The task is to find, among 10 crystals of space group P4/mmm, one with a density of states near the Fermi level of 0.33 states/eV per atom ± 0.02 states/eV per atom. The candidates are calculated one after another with SCAN in VASP. Earlier calculations give the following values of mean nearest-neighbour distance for the candidates.

```
candidate  mean nearest-neighbour distance (Å)
TiAl5Co                                  2.506
ScTa                                     2.850
KCu4O3                                   2.139
TaCo2Cu                                  2.517
SrNb2PbO6                                2.198
IrRuSi2                                  2.532
GaH2F                                    1.756
SiH2Se                                   1.855
Al2SnPbO6                                1.987
CoRuSi2                                  2.422
```

For crystals of space group P4/mmm, earlier results indicate that a larger mean nearest-neighbour distance mostly goes with a higher density of states near the Fermi level. The search uses this relation. First, IrRuSi2 is calculated, with a density of states near the Fermi level of 0.55 states/eV per atom. Since the value exceeds the target, we turn to a crystal with a smaller mean nearest-neighbour distance, SrNb2PbO6 (2.198 Å). Its result is 0.33 states/eV per atom. This crystal is the one sought, and the search ends.